Search among 10 point defects in crystals that contain carbon for a change in volume per atom of 1.290 %, tolerance 0.200 %. Method: PBEsol in Quantum ESPRESSO, one candidate per run.

Earlier runs already give the distance to the site's neighbours for all candidates. See the table.

| candidate | crystal structure | defect | mean distance to neighbours (Å) |
|---|---|---|---|
| Si3C | P-4m2 | 25% As | 2.3519 |
| Mg2C3 | Pnnm | 16.7% O | 1.9954 |
| Zr2Hf2CN3 | R-3m | W-doped, cell of 32 atoms | 2.2507 |
| HfTi2CN2 | Immm | 10% Bi | 2.3483 |
| NbSiC2 | R3m | B-doped, cell of 28 atoms | 1.7556 |
| YC2 | I4/mmm | N-doped, cell of 24 atoms | 1.2926 |
| Hf4CN3 | R-3m | O-doped, cell of 32 atoms | 2.3330 |
| Ti2CN | P4/mmm | Se-doped, cell of 32 atoms | 2.3410 |
| ZrNbCN | P4/mmm | B-doped, +3.6% biaxial strain in the (001) plane, cell of 32 atoms | 2.3114 |
| ZrSiC2 | R3m | P-doped, cell of 28 atoms | 2.3300 |

The choice follows a trend seen in earlier results. For point defects in crystals that contain carbon, those with a larger distance to the site's neighbours mostly have a larger change in volume per atom. Se-doped Ti2CN is calculated first and gives 4.548 %. The result is above target. We move to a smaller distance to the site's neighbours and pick Mg2C3 with 16.7% O (1.9954 Å). Result: 1.227 %. This crystal fits the target 1.290 %. The search ends here, after two runs.